We determine the biaxial strain in the (001) plane at which IrRuSiGe (P4mm) attains a density of 11.879 g/cm³ to within 0.010 g/cm³, using PBE in GPAW. Only the settings -1, -0.5, 0, +0.5 and +1 % are admissible for the calculations.

Starting from +0.5 %, the calculation gives 11.774 g/cm³.

The value obtained so far is too low. It is known that stretching a crystal usually lowers its density, so the search moves to -0.5 % and obtains 11.881 g/cm³.

This lies within the tolerance, and the search ends after two runs.